The question is at which share of Si replaced by Ge the lattice parameter a of SiO2 (P4_2/mnm) reaches 4.478 Å, within 0.010 Å. Calculations with MACE-MPA-0 in MACE answer it. Only the settings 0, 25, 50, 75 and 100 % are available for runs.

At 50 %, the first run gives 4.359 Å. The value falls short of the target. One result does not fix the direction. A second run at 0 % yields 4.250 Å. The result moved away from the target. So the search turns to 75 %, on the other side. It gives 4.418 Å. The direction was right. The step was too short. A run at 100 % follows and gives 4.480 Å. This matches the target of 4.478 Å closely enough. The search ends. Interpolation between the runs places the exact value of 4.478 Å at about 99.2 %.